Among 9 crystals of the CsCl type, we look for one that reaches a volume per atom of 8.7 Å³, within 0.8 Å³, calculating each candidate with PBEsol in VASP 6.6.1. The following table shows the mean atomic mass, known in advance for every candidate.

| candidate | mean atomic mass (u) |
|---|---|
| MnRh | 78.92 |
| BeS | 20.54 |
| SrCd | 100.02 |
| CsCl | 84.18 |
| SiC | 20.05 |
| CaBe | 24.55 |
| NaF | 20.99 |
| IrO | 104.11 |
| CdTe | 120.00 |

Earlier results for crystals of the CsCl type show that those with a higher mean atomic mass mostly have a larger volume per atom, and this guides the choice of the next candidate.

1. The search starts with BeS, whose volume per atom comes out as 12.1 Å³.
2. A lower mean atomic mass should bring the value down, so we try SiC (20.05 u) and find 9.0 Å³.

So the search ends here, with the crystal it looks for.